A search among crystals that contain gallium for a prescribed mean nearest-neighbour distance

The question addressed is which of 12 crystals that contain gallium reaches a mean nearest-neighbour distance of 1.9631 Å, within 0.0200 Å. The mean nearest-neighbour distance is obtained candidate by candidate from PET-MAD-S 1.6 calculations in UPET.

The candidates are listed below together with their mean atomic mass, which is known beforehand.

| candidate | structure | mean atomic mass (u) |
|---|---|---|
| AlGa3Bi2SbP | Cm | 100.9 |
| YGa3N4 | Cmmm | 44.3 |
| Al2Ga5InAs8 | Cm | 69.8 |
| Al2GaIn2N5 | Cm | 42.3 |
| Li2GaRh | F-43m | 46.6 |
| ScGa4In3N8 | P1 | 48.8 |
| Ga3Sb3As2N4 | P3m1 | 65.0 |
| AlGa2P3 | I-4m2 | 43.2 |
| AlGaSbAs | Pmm2 | 73.3 |
| Ga2CO | P3m1 | 41.9 |
| Ga3InAs4 | P3m1 | 78.0 |
| Al2Ga3As3P2 | Imm2 | 55.0 |

The choice of candidates is guided by earlier results for crystals that contain gallium, in which a higher mean atomic mass mostly accompanies a larger mean nearest-neighbour distance.

The first candidate is Li2GaRh, with a calculated mean nearest-neighbour distance of 2.5710 Å. The value is above the target. A lower mean atomic mass is therefore sought, and Ga2CO (41.9 u) is calculated next, giving 1.9666 Å. This result matches the target within the tolerance, so the crystal is the one being looked for. The search required two runs.